### Target density of AlNi2Cu3 (Pm): determination of the biaxial strain in the (001) plane

At which biaxial strain in the (001) plane does the density of AlNi2Cu3 (Pm) reach 7.69 g/cm³, within 0.02 g/cm³? Calculations with PET-OMat-S in UPET answer this. The accessible settings are limited to -2.4, -1.2, 0, +1.2 and +2.4 %.

The first run, at 0 %, gives 7.82 g/cm³. With the value too high and given that stretching a crystal usually lowers its density, the next run uses +1.2 %. It gives 7.70 g/cm³. The result is within the tolerance, so the search stops here, after two runs.